This section asks which of 13 crystals of space group P1 reaches a mean nearest-neighbour distance of 1.6885 Å, to within 0.0400 Å. Candidates are calculated one by one with r2SCAN in VASP 6.6.1.

The following table lists the mean atomic mass, which is known for every candidate.

| candidate | mean atomic mass (u) |
|---|---|
| La9Pd5Pt | 131.8 |
| Si5C7 | 18.7 |
| Si6Ge3Sn3N16 | 34.5 |
| Al3InP2O10 | 26.1 |
| Mg7Zn2CdSe4S6 | 46.1 |
| Mg3ZnSi2Sn2O12 | 31.2 |
| ZrTiSi2N4O2 | 28.3 |
| Nb2AsP | 72.9 |
| Al3Ga2InSb6 | 88.8 |
| Rb2Au2ICl5 | 86.9 |
| Ga4Te5Se | 99.6 |
| PtSn3P2 | 102.2 |
| Be2SiSnSb2As2 | 69.8 |

The choice of candidates rests on earlier results for crystals of space group P1. In these, the mean nearest-neighbour distance is mostly larger where the mean atomic mass is higher.

Mg3ZnSi2Sn2O12 is calculated first. The result is 1.8301 Å. Since the result lies above the target, a crystal with a lower mean atomic mass is taken next: Al3InP2O10, at 26.1 u, which gives 1.6665 Å. The result meets the target of 1.6885 Å within the tolerance. This crystal is the one sought, and the search ends after two runs.